**Selection of a crystal with a chosen bulk modulus from crystals that contain carbon**

Among 15 crystals that contain carbon, one is sought whose bulk modulus equals 226.9 GPa to within 8.0 GPa. Candidates are calculated one by one with PET-OMAD-S in UPET 0.3.1. The table lists the volume per atom of each candidate, taken from earlier calculations.

```
candidate    structure  volume per atom (Å³)
HfTa2MoC4         Pmm2                11.041
Si12GeC3            Pm                16.045
Hf2NbC3         I4/mmm                11.785
HfTiC              R3m                14.535
TaSi2Ge2C           Cm                16.848
ZrTi2C3           Immm                10.907
Ti2CN           P4/mmm                 9.549
KTeCN             Pbcm                25.178
SiGeSnPb2C3         P1                17.916
HfVMoC2            R3m                11.777
HfSi2C3         Cmc2_1                11.785
Si4Ge4SnC           Cm                19.497
Ge3C            Pmn2_1                16.793
HfTaWC3           Imm2                11.046
Ti3MoSi2C6          C2                12.013
```

Earlier results for crystals that contain carbon show that those with a larger volume per atom mostly have a lower bulk modulus. This guides the choice. Starting with HfTaWC3, the result is 294.8 GPa. The value lies above the target. Next comes HfTiC, which has a larger volume per atom, namely 14.535 Å³, and gives 127.8 GPa. A linear estimate places the target at a volume per atom of about 12.465 Å³. Among those not yet calculated, Ti3MoSi2C6 comes closest with 12.013 Å³. It yields 187.1 GPa. A value below the target calls for a smaller volume per atom. The choice is HfVMoC2, whose volume per atom is 11.777 Å³, and its result is 222.1 GPa. The result matches the target of 226.9 GPa within the tolerance. This crystal is the one looked for.